This search runs through 14 crystals that contain aluminium one by one. It stops at a formation energy of -0.73 eV/atom, within 0.03 eV/atom. All calculations use PET-OMat-S in UPET. Earlier calculations supply the mean nearest-neighbour distance for each candidate. The table below gives them.

```
candidate              mean nearest-neighbour distance (Å)
Sc2AlGaIn2N6 (Cm)                                     2.00
NaAlSi (half-Heusler)                                 2.72
Al2Ga3InN6 (R3)                                       1.94
Al2AgAu (Cmmm)                                        2.70
Al3InCu2 (Fmm2)                                       2.59
Ti4AlSnC2 (P-6m2)                                     2.33
MgAl3 (Cmmm)                                          2.90
Al6Sb3As2P (Pmm2)                                     2.52
Ti2Al5Ni (P2)                                         2.71
AlCuNCl (R3m)                                         2.02
CrAlCdS4 (Imma)                                       2.44
ZrAlB4 (Pmmm)                                         1.99
ZrHfAl2Ni2 (P-62m)                                    2.57
Al4AsP3 (Pm)                                          2.39
```

For crystals that contain aluminium, mean nearest-neighbour distance and formation energy tend to rise together. Earlier results show a larger mean nearest-neighbour distance mostly paired with a higher formation energy. This steers the choice.

First up: NaAlSi, with a calculated formation energy of 0.08 eV/atom. The value lies above the target. A candidate with a smaller mean nearest-neighbour distance is needed. ZrAlB4, at 1.99 Å, gives -0.44 eV/atom. That is too high. The next candidate has a smaller mean nearest-neighbour distance: Al2Ga3InN6, at 1.94 Å. It gives -0.72 eV/atom. This is the crystal sought. The search ends.